### Search over strain along [100] under uniaxial stress for a target density of Hf3Te2 (I4/mmm)

The target is a density of 10.614 g/cm³ for Hf3Te2 (I4/mmm), with a tolerance of 0.004 g/cm³. The setting varied is strain along [100] under uniaxial stress, and each point is calculated with r2SCAN+D3(BJ) in the unnamed code. Runs are restricted to 0, +0.75, +1.5 and +2.25 %, with no intermediate settings possible.

The first run, at 0 %, gives 10.667 g/cm³. The search moves to +0.75 %, because the value is too high and stretching a crystal usually lowers its density. The result there is 10.642 g/cm³.

A straight line through the last two runs reaches the target at about +1.59 %. The nearest available setting is +1.5 %, which gives 10.614 g/cm³. This meets the target within the tolerance, which ends the search.

Table of all runs in chronological order:

\begin{tabular}{lr}
\hline
strain (\%) & density (g/cm³) \\
\hline
0 & 10.667 \\
0.75 & 10.642 \\
1.5 & 10.614 \\
\hline
\end{tabular}